Among 10 crystals of three elements, a crystal with a minimum direct gap of 0.339 eV, within 0.070 eV, is sought. Candidates are calculated one after another with PBE, using Quantum ESPRESSO. Structural relaxation had been performed separately, with rev-vdW-DF2, before the values reported here were computed. For all candidates, the mean atomic mass is available beforehand, as listed below.

```
candidate  structure  mean atomic mass (u)
GeSb2S4          R3m                    63
SnBi4Te7       P-3m1                   154
TiGeO4         P-4m2                    31
Sc2Ge2Se5      P-3m1                    70
ZnGeO2        Cmc2_1                    43
GeBi2Te4         R3m                   143
CrMoO6        P2_1/m                    30
PbC2O4           P-1                    42
GeBi2Te4        R-3m                   143
WMo3Te8         Imm2                   124
```

In earlier results for crystals of three elements, the mean atomic masses and minimum direct gaps mostly move in opposite directions: a higher mean atomic mass goes with a smaller minimum direct gap. The search draws on this.

The first calculation concerns ZnGeO2. Its minimum direct gap comes out at 2.076 eV. Because the result lies above the target, the choice falls on a crystal with a higher mean atomic mass, namely GeBi2Te4 (R-3m) (143 u). The calculated value is 0.521 eV. As the value is too high, a candidate with a higher mean atomic mass is selected, namely SnBi4Te7, with 154 u. Its result is 0.334 eV. This satisfies the tolerance, so the crystal is the one sought. The search required three runs in total.